Target: a minimum direct gap of 2.902 eV for LuVO4 (I4_1/amd), within 0.006 eV. To get there, the strain along [001] under uniaxial stress is changed and each run is calculated in SIESTA with vdW-DF-cx. Relaxation of the structures was done separately, with r2SCAN, before the runs listed here. Runs can be done only at -1.2, 0, +1.2 and +2.4 %.

The first setting tried is -1.2 %, which gives 2.956 eV. With the first run at the end of the range and the result too high, the search can only go one way. +1.2 % comes next and gives 2.891 eV. Between -1.2 % and +1.2 % the value must cross the target. At 0 % the result is 2.923 eV. Neither 0 % nor +1.2 % comes within the tolerance, though 2.902 eV lies between their results and no setting lies between them. Nearest: +1.2 %, with 2.891 eV. Drawing a straight line between the results gives about +0.8 %.

In the order they were carried out, the runs were as follows.

```
strain (%)	minimum direct gap (eV)
-1.2	2.956
1.2	2.891
0	2.923
```